## Matching a wanted volume per atom within crystals that contain platinum

Out of 12 crystals that contain platinum, which has a volume per atom of 14.572 Å³, within 0.200 Å³? I computed candidates one after another with LAK in VASP 6.6.1.

The mean atomic mass is already known for each candidate:

\begin{tabular}{lr}
\hline
candidate & mean atomic mass (u) \\
\hline
PdPt3Si4 (Pm) & 100 \\
Pt7Sn (Fm-3m) & 186 \\
HfPtSi (half-Heusler) & 134 \\
SrPt2PbO6 (P-6m2) & 78 \\
VPt (Pmma) & 123 \\
Li2GaPt (F-43m) & 70 \\
TiPt3Si4 (Pm) & 93 \\
Fe3Ni2Pt (P4/mmm) & 80 \\
PtSb (rock salt) & 158 \\
CoNi2Pt (C2/m) & 93 \\
Pt2SeS (P4/mmm) & 125 \\
Ni3PtGe4 (P4/mmm) & 83 \\
\hline
\end{tabular}

Among crystals that contain platinum, those with a higher mean atomic mass have mostly had a larger volume per atom in earlier results. That guides which candidate to try. PtSb goes first and gives a volume per atom of 21.941 Å³. Since the value is too high, the next candidate is Li2GaPt, whose mean atomic mass is lower (70 u). Result: 14.037 Å³. By a linear estimate the target needs a mean atomic mass of about 76 u. I ran SrPt2PbO6 (78 u), the nearest remaining, and got 14.582 Å³. So this one matches 14.572 Å³, and the search ends here.